### Matching a target ionisation energy among films that contain indium

Calculations with HSEsol in VASP 6.6.1 were made for one candidate after another, to find among 12 films that contain indium one with an ionisation energy of 5.6 eV within 0.1 eV. Structural relaxation had been carried out earlier with a different method, r2SCAN.

Before the search, the band gap of each candidate was known from earlier calculations. The values were these.

```
candidate          crystal structure    film  band gap (eV)
ScIn2N3(100)                  Cmc2_1  16.0 Å            2.2
Al3In2P5(11-20)                  R3m   4.0 Å            2.8
GaIn2AsP2(010)                    Cc  12.3 Å            1.7
InAs(11-20)                 wurtzite   8.6 Å            1.6
AlIn2As3(100)                  I-4m2  10.5 Å            1.4
InAgSe2(110)                   I-42d   4.3 Å            2.8
Hf2InPt2Sb(110)                I-42d   4.5 Å            0.3
GaIn2Sb3(010)                   Imm2  20.3 Å            0.7
InCuSeS(010)                      Cc  11.9 Å            1.5
InCuSe2(110)                   I-42d   4.1 Å            2.2
AlGa2In2P5(11-20)                R3m   7.9 Å            2.0
Ga2In2SbAs3(010)                  Cm   6.3 Å            0.8
```

In earlier results for films that contain indium, those with a larger band gap had mostly shown a higher ionisation energy. The candidates were selected on this basis. InCuSe2(110) was calculated first and gave 6.0 eV. The result exceeded the target, and GaIn2AsP2(010), whose band gap was 1.7 eV, was chosen for its smaller band gap. It gave 5.6 eV. This crystal was the one sought, and no further candidates were examined.